Screening point defects in crystals that contain phosphorus by change in volume per atom

The target is a change in volume per atom of 2.4 % with a tolerance of 0.3 %, among 13 point defects in crystals that contain phosphorus. Calculations use r2SCAN in the unnamed code, one candidate at a time.

The table lists the distance to the site's neighbours of each candidate, taken from earlier calculations.

\begin{tabular}{lrrr}
\hline
candidate & crystal structure & defect & mean distance to neighbours (Å) \\
\hline
MgSiP2 & I-42d & S-doped, cell of 40 atoms & 2.322 \\
SrPt3P & P4/nmm & Pd-doped, cell of 30 atoms & 2.405 \\
Ti5Ni4P4 & I4/m & Co-doped, cell of 26 atoms & 2.548 \\
In4AsP3 & P-43m & Ge-doped, cell of 32 atoms & 2.595 \\
ZrP2S6 & P4\_2/m & Pb-doped, cell of 36 atoms & 2.610 \\
InP & zinc blende & As-doped, cell of 32 atoms & 2.622 \\
LiNi2P2 & I4/mmm & Cd-doped, cell of 25 atoms & 2.928 \\
Pd3P & Pnma & Te-doped, cell of 32 atoms & 2.625 \\
MgSnAsP & I2\_12\_12\_1 & Ga-doped, cell of 32 atoms & 2.427 \\
Al5SbAs3P & R3m & Sn-doped, cell of 40 atoms & 2.588 \\
AlGa5P6 & C222 & C-doped, cell of 24 atoms & 2.029 \\
In3AsP2 & Imm2 & 11.1\% Si & 2.564 \\
Na2PS3 & C2/m & Ba-doped, cell of 36 atoms & 3.080 \\
\hline
\end{tabular}

In earlier results on point defects in crystals that contain phosphorus, the change in volume per atom was mostly larger for those with a larger distance to the site's neighbours. This trend guides the choice.

1. The search starts with Ge-doped In4AsP3, which yields 0.7 %.
2. This is too low, so the next candidate has a larger distance to the site's neighbours: Cd-doped LiNi2P2, at 2.928 Å. It gives 2.0 %.
3. A straight line through the last two results puts the target at a distance to the site's neighbours of about 3.030 Å. Of the remaining candidates, Ba-doped Na2PS3 comes nearest (3.080 Å) and gives 4.9 %.

The search ends without a match. Based on the results so far and the rule guiding the search, the wanted crystal should have a distance to the site's neighbours between 2.928 Å and 3.080 Å, but none of the untried candidates falls in that range. The closest result was that of Cd-doped LiNi2P2, at 2.0 %.